For 15 crystals that contain nickel, the maximum atomic spin moment is not yet known. The crystal that reaches 3.56 μB, within 0.10 μB, is located by calculating the candidates successively with PW91 in FLEUR. The crystal structures had previously been relaxed with PBE, and these calculations were made on the relaxed structures.

Earlier calculations provide the density of states near the Fermi level for every candidate. These values are given in the following table.

| candidate | structure | DOS within 0.2 eV of the Fermi level (states/eV per atom) |
|---|---|---|
| FeNi2Rh | P3m1 | 1.545 |
| Fe3Ni2 | Immm | 0.865 |
| Mn3Co2Ni | P4/mmm | 0.785 |
| Fe5Ni | Cmmm | 0.873 |
| MnCoNi3Pt3 | Pmm2 | 1.104 |
| InNi3 | Cu3Au type | 1.063 |
| Co3Ni2Cu | P-3m1 | 1.089 |
| MnInNi2 | Heusler | 0.688 |
| FeNi | P4mm | 0.748 |
| MnNi | P4/mmm | 0.757 |
| TiAlCoNi | P4mm | 0.816 |
| AlFeNi2 | P4/mmm | 0.803 |
| MnNiO2 | I4_1/amd | 0.608 |
| FeCoNi2 | Cmmm | 0.783 |
| Co2NiRu3 | P-3m1 | 1.357 |

Within crystals that contain nickel, earlier calculations show that a smaller maximum atomic spin moment mostly accompanies a higher density of states near the Fermi level. Candidates are chosen with this in mind.

FeNi is calculated first and gives 2.66 μB.

The value lies below the target. The search therefore turns to MnNiO2, whose density of states near the Fermi level of 0.608 states/eV per atom is lower, and obtains 4.07 μB.

On a linear estimate from the two most recent results, the target corresponds to a density of states near the Fermi level near 0.659 states/eV per atom. The closest remaining candidate is MnInNi2, at 0.688 states/eV per atom. Its result is 3.50 μB.

This crystal is the one sought, and the search concludes after three runs.